The question is which of 10 crystals of space group Pm that contain tellurium has a shear modulus of 10 GPa within 1 GPa. To answer it, we calculate the shear modulus with MACE-MPA-0 in MACE 0.3.16, taking the candidates one by one.

Earlier calculations provide the formation energy for each of the candidates, and we collect these values in the table that follows.

| candidate | formation energy (eV/atom) |
|---|---|
| Mg2Hg2TeSe3 | −0.685 |
| Mg6Cd2Hg2TeSeS8 | −0.940 |
| Ge2BiSb3Te8 | −0.032 |
| Mg5Cd2Hg3TeSeS8 | −0.813 |
| Ga4Te2SeS | −0.411 |
| Mn2ZnCdTe4 | −0.313 |
| Mg4TeSe2S | −1.183 |
| In4Te2SeS | −0.369 |
| Al4Te2SeS | −0.503 |
| Mg6TeSe3S2 | −1.225 |

Since earlier results for crystals of space group Pm that contain tellurium mostly pair a higher formation energy with a lower shear modulus, we can use the formation energy to steer the search among these candidates.

The first candidate is Mg6TeSe3S2, and the calculation gives a shear modulus of 17 GPa.

As the last result is too high, we pick Mn2ZnCdTe4, whose formation energy of −0.313 eV/atom is higher, and find 13 GPa.

Since the result is too high, Ge2BiSb3Te8 comes next. Its formation energy of −0.032 eV/atom is higher. The calculation gives 10 GPa.

That falls within the tolerance, so the search ends here with this crystal after three runs.